## Finding a crystal with a set band gap among crystals of space group R3

The target is a band gap of 2.952 eV, within 0.200 eV. The candidates are 13 crystals of space group R3. Each run uses rSCAN in VASP on one candidate.

The following table gives the mean atomic mass of each candidate, known beforehand.

```
candidate,mean atomic mass (u)
AlGaIn2O6,42.2
Ru4Si3Pb,87.0
Ag6SbPS6,70.9
LiTa2AgO6,57.3
AlGa2InS6,47.4
LiTaNbAgO6,48.5
ScAlGaInO6,35.2
Ag6AsPS6,67.5
Co7NiSi8,43.5
Ru4Si3Ge,70.1
Ag6BiPS6,77.1
Li2BiSbO6,44.1
Sc2AlGaO6,28.3
```

The choice of candidates is guided by earlier results. For crystals of space group R3, those with a higher mean atomic mass mostly have a smaller band gap.

1. The search starts with Ag6AsPS6. The result is 1.391 eV.
2. This result is too low. A crystal with a lower mean atomic mass is therefore next. This is LiTaNbAgO6, with a mean atomic mass of 48.5 u. It gives 2.427 eV.
3. A straight line through the last two results puts the target at a mean atomic mass of about 38.9 u. Among the remaining candidates, AlGaIn2O6 comes nearest, at 42.2 u. It gives 2.851 eV.

The result matches the target of 2.952 eV within the tolerance. The search ends with this crystal.